## Finding the pressure that gives MoTe2O9 (P-3m1) a chosen band gap

We want to find the pressure at which MoTe2O9 (P-3m1) has a band gap of 2.180 eV, give or take 0.030 eV. The runs use HSE06@PBE in GPAW. Before these calculations, the structures were relaxed with a different method, PBEsol. Only the settings 0, 3, 6 and 9 GPa can be computed, and the search is restricted to these values.

Our starting point is 0 GPa, which gives 1.986 eV.

Because the first run already sat at the end of the range and came out too low, every remaining setting lies on one side of it. We therefore continued with 3 GPa and obtained 2.188 eV. The result lies within the tolerance, which completes the search after two runs.